Which share of Se replaced by S yields the wanted lattice parameter a for ZnIn2Se4 (P-42m)

The lattice parameter a of ZnIn2Se4 (P-42m) should come to 5.6998 Å, within 0.0100 Å. The share of Se replaced by S that achieves this is sought with HSE06 in VASP. The available settings are 0, 25, 50, 75 and 100 %, and nothing in between can be run.

At 100 %, the first result is 5.5812 Å. Run one took an extreme setting and fell short. Settings on one side are all that is left. Trying 50 % gives 5.7022 Å.

Here the search ends, since the result is within the tolerance. Exactly 5.6998 Å lies at about 51.0 %, interpolating between runs.